Problem: at which pressure does the band gap of Al4O5 (Cmcm) reach 1.04 eV, within 0.01 eV? I answer this with PBEsol calculations in VASP. For the calculations, I am limited to 0, 2.5, 5, 7.5 and 10 GPa.

A first run at 0 GPa yields 1.11 eV.

Starting from the extreme setting gave a value that is too high, so I move inward to 2.5 GPa. The result is 1.04 eV. The result lies within the tolerance, and I end the search.